Which share of Pd replaced by Au gives SrPd2Ge2 (I4/mmm) a lattice parameter c of 10.1137 Å, to within 0.0100 Å? PET-MAD-S 1.6 runs in UPET 0.3.1 settle this. Runs are possible only at the following settings: 0, 25, 50, 75 and 100 %.

Starting at 100 %, the result is 10.3833 Å. Since the first run sat at one end of the range and came out too high, only the settings on the opposite side are left. 75 % is next and gives 10.3275 Å. The change was in the right direction but too small, so the next run is further on, at 50 %. It gives 10.2972 Å. The step helped but did not reach the target. A run further on, at 0 %, yields 10.1125 Å. This lies within the tolerance of the target, so no further run is needed. Total: four runs.